I go through 8 crystals of space group Pmmn one by one, calculating the density with PBEsol in VASP 6.6.1, until one is within 0.200 g/cm³ of 5.925 g/cm³. Known mean atomic mass of each candidate:

| candidate | mean atomic mass (u) |
|---|---|
| ZrTiC2 | 41 |
| InAlN2 | 42 |
| Sr2CaWO6 | 50 |
| ZrTiSi2 | 49 |
| PtIr3 | 193 |
| CuAg2Sn | 99 |
| HfVNi4 | 77 |
| ZrTiGe2 | 71 |

I go by a trend from earlier results for crystals of space group Pmmn: the ones with a higher mean atomic mass mostly also have a higher density.

For ZrTiGe2, the first candidate, the density is 6.858 g/cm³.

Too high, so next a crystal with a lower mean atomic mass: Sr2CaWO6, at 50 u. It gives 5.763 g/cm³.

This is the crystal I was looking for, and the search ends after two runs.